At what biaxial strain in the (0001) plane does MgCN2 (R-3m) reach a minimum direct gap of 5.127 eV, to within 0.020 eV? Calculations with r2SCAN in VASP 6.6.1 can settle this. The choice is limited to -1.2, 0, +1.2 and +2.4 %, so any answer has to be one of those.

The first run, at 0 %, gives 5.227 eV. Too high, but a single run doesn't show the trend. A second run at +2.4 % gives 5.013 eV. Fitting a straight line to the last two runs suggests +1.1 %. The closest setting on offer is +1.2 %, and the result is 5.118 eV. That meets the target within the tolerance, and the search ends here.